The minimum optical phonon frequency of LiPd2Ge (Heusler) as a function of strain along [001] under uniaxial stress

The question considered here is the strain along [001] under uniaxial stress at which LiPd2Ge (Heusler) attains a minimum optical phonon frequency of 118.3 cm⁻¹, with a tolerance of 0.5 cm⁻¹. Calculations with PET-MAD-S 1.6, carried out in UPET, are used to answer it. Calculations are available only at -3, -2, -1 and 0 %.

Initially, a run is made at -3 %. It returns 108.9 cm⁻¹.

A value that is too low at the very edge of the range leaves only one direction open. Accordingly, -1 % is tried next, with a result of 115.4 cm⁻¹.

The last two results, joined by a straight line, point to about -0.1 %. The nearest available setting is used, at 0 %, and gives 118.4 cm⁻¹.

This satisfies the tolerance. The search therefore ends, having required three runs in total.